Which of 13 crystals of space group P3m1 has a shear modulus of 20.29 GPa, within 3.00 GPa, is examined here with PET-MAD-S 1.6 in UPET, the shear modulus being calculated for one candidate at a time. The volume per atom of each candidate, known from earlier calculations, is listed in the following table.

```
candidate     volume per atom (Å³)
GaBBi2                       26.23
Ga2InN3                      12.75
Mg2PI                        25.17
Si4SnC3                      13.83
Y2ScAlGa4N8                  13.24
AlGa5As2P4                   21.29
Li2TaNbN2Cl2                 13.25
Si3Ge4Pb                     23.86
InBP2                        18.14
GaAlN2                       10.90
VWSi2C4                      11.17
Ga2InAsP2                    22.85
GeSn2Pb                      33.66
```

For crystals of space group P3m1, it is known from earlier results that the shear modulus is mostly lower where the volume per atom is larger. This relation served as a guide in the search.

The first candidate is VWSi2C4, for which a shear modulus of 101.88 GPa is obtained.

To lower the result, a crystal with a larger volume per atom is selected: Mg2PI (25.17 Å³). Its calculation yields 20.88 GPa.

This crystal meets the target within the tolerance and is thus the one being looked for.